Using the unnamed code with r2SCAN, we vary the biaxial strain in the plane normal to [111] for MgS (rock salt) until its pressure comes to -0.50 GPa, within 0.10 GPa. We can run the calculation at +0.42, +0.83, +1.25, +1.67, +2.08 and +2.5 %, but not at any other setting.

We start at +2.08 % and obtain -2.32 GPa.

The value so far is too low. Since stretching a crystal lowers the pressure in it, the next run moves to +1.25 %. It gives -1.43 GPa.

A straight line through the last two runs reaches the target at about +0.38 %. The nearest available setting is +0.42 %, which gives -0.49 GPa.

This is within the tolerance, so the search stops here.